We search for the biaxial strain in the (001) plane that gives W2MoSe3S3 (Cm) a density of 7.689 g/cm³ within 0.020 g/cm³. The density is calculated with PBE+D3(BJ) in GPAW. Only the settings -1.6, -0.8, 0, +0.8 and +1.6 % are available for calculation.

A first calculation at 0 % gives 7.904 g/cm³.

The search has so far given a value that is too high. We used the fact that stretching a crystal usually lowers its density to choose the next setting. That setting is +0.8 %. The result is 7.796 g/cm³.

The last two runs, joined by a straight line, point to about +1.59 %. The closest available setting, +1.6 %, gives 7.690 g/cm³.

This result matches the target of 7.689 g/cm³ within the tolerance. The search ends here, after three runs.